Finding a target minimum direct gap among crystals that contain lead

This search looked among 10 crystals that contain lead for one with a minimum direct gap of 1.363 eV, within 0.100 eV. Candidates were calculated one after another using r2SCAN in GPAW 26.7.0. Before the search, the formation energy of each candidate was already known from earlier calculations:

| candidate | structure | formation energy (eV/atom) |
|---|---|---|
| SnPb2Se3 | I4/mmm | -0.5798 |
| ZrSnPb2O6 | I4/m | -2.1570 |
| Zr3SnPb2O9 | P4/mmm | -2.6041 |
| Ag2GePbS4 | Ama2 | -0.4223 |
| Pb6TeSe3S2 | P2 | -0.6263 |
| ZrAl2PbO6 | R32 | -2.7700 |
| Cd5PbSe3S3 | P3m1 | -0.7163 |
| NbInPb2O6 | P4/mmm | -1.9269 |
| Pb3Te2S | I4/mmm | -0.5116 |
| ZrSnPb2O6 | Fm-3m | -2.1359 |

Among crystals that contain lead, a higher formation energy mostly went with a smaller minimum direct gap in earlier results, and the search made use of this.

ZrSnPb2O6 (Fm-3m) was taken as the first candidate. Its minimum direct gap was 3.004 eV. To bring the value down, a higher formation energy was needed. Pb6TeSe3S2, with a formation energy of -0.6263 eV/atom, came next and gave 0.665 eV. Since the value was too low, Cd5PbSe3S3 was calculated next, as its formation energy of -0.7163 eV/atom was lower. The result was 1.325 eV. With this, the crystal matching 1.363 eV had been found, after three runs.